A screen of crystals of space group R32 for a chosen formation energy

The target is a formation energy of -2.38 eV/atom, within 0.08 eV/atom, and the candidates are 11 crystals of space group R32. Calculations with PBE+U in VASP 6.6.1 are run for one candidate after another. The table below lists the volume per atom of each candidate, taken from earlier calculations.

| candidate | volume per atom (Å³) |
|---|---|
| SrCo2Re2O7 | 19.8 |
| EuAl9Ni3 | 16.6 |
| Fe3SbO4F3 | 21.6 |
| Ca7MnIr2O12 | 12.8 |
| Ca6Mn3FeO12 | 12.1 |
| EuAl2Bi2O7 | 17.3 |
| TaMn3B4O12 | 10.5 |
| Sr6Cr2Rh3O15 | 14.0 |
| GdAl9Ni3 | 16.3 |
| SrV2Sb2O7 | 18.4 |
| Ca6FeCo3O12 | 11.3 |

Previous results for crystals of space group R32 point to a common trend, in which candidates with a larger volume per atom mostly have a higher formation energy. This trend is used to pick the next candidate. Starting with GdAl9Ni3, the calculated formation energy is -0.52 eV/atom. Because the value is too high, the search turns to TaMn3B4O12, which has a smaller volume per atom (10.5 Å³). The calculation gives -2.48 eV/atom. The last two results, joined by a straight line, meet the target at a volume per atom of about 10.8 Å³. Of the remaining crystals, Ca6FeCo3O12 (11.3 Å³) is closest. It gives -2.46 eV/atom. This value matches -2.38 eV/atom within the tolerance, so this crystal is the one that was looked for.